The search covers 12 crystals of four elements and looks for a volume per atom of 11.80 Å³, allowing 0.20 Å³. Candidates are calculated singly with SevenNet-0, using SevenNet.

Already known for every candidate, the mean atomic mass is given in the following table.

```
candidate     structure  mean atomic mass (u)
Sc2GaInO6            R3                  37.0
TiV2WO8              Pm                  38.5
Sr3ZrSn2O9        P-3m1                  49.0
NiPtSiGe           P4mm                  88.6
ScZn4InO7      P6_3/mmc                  41.0
Nb2Ag2N3F3           C2                  50.1
Sr3ZnHF7           Amm2                  38.5
Ni3Pt2Si3Ge2       P3m1                  79.6
CuWPb2O6          Fm-3m                  75.8
Sr5SbP2O12         P2/m                  40.7
AlIn4SbP4            Cm                  73.2
Y4Ti3NiO12          P-1                  37.5
```

Since, among crystals of four elements, the volume per atom has mostly been larger where the mean atomic mass is higher, the workflow takes this into account when choosing the next candidate. Beginning with Sr3ZrSn2O9, the workflow obtains a volume per atom of 14.21 Å³. Since the result lies above the target, a crystal with a lower mean atomic mass is taken next: Y4Ti3NiO12, at 37.5 u, which gives 11.66 Å³. Since the result lies within the tolerance around the target of 11.80 Å³, this crystal is the one sought, and the search is complete.